**Search for a specified band gap in crystals that contain tungsten**

Using G0W0@PBEsol in VASP, we calculate the band gap of 11 crystals that contain tungsten one by one until a value of 1.14 eV, within 0.02 eV, is found. Prior to these calculations, the structures were relaxed with PBE+D3(BJ).

The mean atomic mass of each candidate is already known and is listed below.

```
candidate  structure  mean atomic mass (u)
WSeS           P-6m2                 98.29
Cu2WS4         P-42m                 62.74
W2TeSe3       P2_1/m                122.03
WMoSe2S2          Cm                 83.64
WMoO4          P-6m2                 57.30
W2TeSe3       Pmn2_1                122.03
WTeS             R3m                114.50
WSeS             R3m                 98.29
WMo3S8         P-6m2                 60.68
WMoS4          P-6m2                 68.01
W2Te3Se         P3m1                138.24
```

The choice of candidates follows a trend from earlier results for crystals that contain tungsten: a higher mean atomic mass mostly comes with a smaller band gap.

1. The calculation begins with W2TeSe3 (P2_1/m) and yields 1.01 eV.
2. The value is too low. We therefore turn to WTeS, whose mean atomic mass is lower at 114.50 u, and obtain 0.81 eV.
3. With WTeS, the result departs further from the target, contrary to expectation. Factors other than the mean atomic mass therefore matter, and we continue. To raise the result, we select WMoSe2S2, with a lower mean atomic mass of 83.64 u. Its value is 1.14 eV.

This crystal is therefore the one sought, found after three runs.